### Dependence of the volume per atom of Ti6SeS5 (P-6m2) on the biaxial strain in the (0001) plane and search for a target value

Runs at different values of the biaxial strain in the (0001) plane were performed with PBEsol in VASP 6.6.1 in order to bring the volume per atom of Ti6SeS5 (P-6m2) to 14.34 Å³, within 0.03 Å³. The settings accessible to the calculations are restricted to -1.5, -0.75, 0, +0.75 and +1.5 %.

Starting at -0.75 %, the calculation yields 14.49 Å³.

The last value was found to be too high. This points to the side of -1.5 %, because stretching a crystal usually gives it more volume, and a value of 14.34 Å³ was obtained with that setting.

Since the deviation from 14.34 Å³ is within the tolerance, this setting was accepted and the search was terminated after two runs.